### Looking through crystals that contain silicon for the right formation energy

Among 12 crystals that contain silicon, we looked for a crystal whose formation energy came to -0.65 eV/atom, to within 0.10 eV/atom, running PBE+U in VASP 6.6.1 for one candidate at a time. What we knew going in was the mean atomic mass of each candidate, shown below.

| candidate | structure | mean atomic mass (u) |
|---|---|---|
| GdPt2SiGe | P4/nmm | 129.62 |
| MnCo3SiO7 | P6_3 | 30.98 |
| BaEuSi4 | Pnma | 66.94 |
| GdPdSi3 | P2/m | 69.59 |
| Gd3Au6Si2Sn3 | Pmmn | 147.56 |
| NiAgSiO4 | P2_12_12_1 | 36.95 |
| Co4SiO7 | P6_3 | 31.32 |
| TmCrSi2O7 | Cmme | 35.37 |
| Sr9Gd2Mg2Si10 | C2/m | 62.28 |
| CaCrSiO5 | C2/c | 25.02 |
| GdIn2Ir4Si4 | I-42m | 115.28 |
| Eu2SiS4 | P2_1/m | 65.75 |

For crystals that contain silicon, earlier results suggested that when the mean atomic mass was higher, the formation energy was mostly higher too. That steered the choice. We started with CaCrSiO5, which gave -2.92 eV/atom. To bring the value up, the next pick had a higher mean atomic mass. It was GdIn2Ir4Si4, whose mean atomic mass was 115.28 u, and the result was -0.66 eV/atom. That matched the target of -0.65 eV/atom, and the search ended after two runs.